Finding the thickness of a film with (11-20) faces that gives ZrMoN2 (P-6m2) a chosen surface energy

For ZrMoN2 (P-6m2), the question is which thickness of a film with (11-20) faces gives a surface energy of 1.849 J/m² within 0.004 J/m². It is answered with PET-MAD-S 1.6 calculations, run in UPET 0.3.1. For this question the available settings are 4.5, 6, 7.5 and 8.9 Å. No other values can be computed.

The search starts at 8.9 Å, with a result of 1.730 J/m². A result below the target from the first run, made at an extreme setting, leaves only one side of the range to explore. The search therefore moves to 7.5 Å, where the value is 1.801 J/m².

Moving on in the same direction, the next run at 4.5 Å gives 1.849 J/m². Since this falls within the tolerance, the search is complete after three runs.

The runs described so far are gathered below, listed in the order in which they were performed.

| thickness (Å) | surface energy (J/m²) |
|---|---|
| 8.9 | 1.730 |
| 7.5 | 1.801 |
| 4.5 | 1.849 |